# Screening crystals of three elements for a target mean nearest-neighbour distance

Among 11 crystals of three elements, a crystal with a mean nearest-neighbour distance of 2.26 Å, within 0.03 Å, is sought. Each candidate is calculated in turn with PBE using VASP. The mean atomic mass of each candidate is already known and is listed below.

```
candidate  structure  mean atomic mass (u)
Co2NiIr         P3m1                 92.19
Mn2TeS          C2/m                 67.38
LaRu4Sb12       Im-3                117.90
Mg2CuAg       P4/mmm                 55.01
Hf5S2N5         C2/m                 85.55
AlCuPt          Fmmm                 95.20
NbCrO4        I4_1md                 34.82
Al4CoPt         I422                 60.32
TiNiSi4         R-3m                 36.48
Zr2HfO6       I4/mmm                 50.77
SrCuO2          Cmcm                 45.79
```

The choice of candidates follows a trend seen in earlier results for crystals of three elements, where a higher mean atomic mass mostly goes with a larger mean nearest-neighbour distance.

First, LaRu4Sb12 is calculated. Its mean nearest-neighbour distance is 2.69 Å.

Since the value exceeds the target, a crystal with a lower mean atomic mass is chosen next. This is Hf5S2N5, at 85.55 u, which gives 2.24 Å.

This lies inside the tolerance, which identifies this crystal as the one sought.